Which biaxial strain in the (100) plane gives Si3GeSeN4O (P1) a minimum direct gap of 3.636 eV within 0.008 eV? Calculations with PBE in VASP answer this. Before these calculations, the structures were relaxed with r2SCAN. Calculations are available only at -1.5, -0.75, 0, +0.75 and +1.5 %.

At 0 %, the first calculation yields 3.772 eV. The result is above the target. A run at −0.75 % shows which way to move, giving 3.787 eV. The change was in the wrong direction. A run at +0.75 %, on the opposite side, yields 3.718 eV. The last step went the right way but not far enough. Going further, to +1.5 %, gives 3.636 eV. This meets the target within the tolerance, which ends the search.